## Finding the thickness of a film with (11-20) faces at which Al3Co (R-3m) reaches a target mean nearest-neighbour distance

We want the thickness of a film with (11-20) faces at which Al3Co (R-3m) has a mean nearest-neighbour distance of 2.529 Å, give or take 0.002 Å. To find it we run EAM calculations with LAMMPS. Now, runs can be done at 4.2, 5.6, 7 and 8.4 Å, but not at any other setting.

We start at 7 Å, which gives 2.498 Å. The value falls short, and with only one point we don't know which way to go. A second run at 5.6 Å gives 2.504 Å. We're heading in the right direction, just not far enough yet. Going on to 4.2 Å gives 2.529 Å. So 4.2 Å is the setting we were after, with 2.529 Å against a target of 2.529 Å. That took three runs.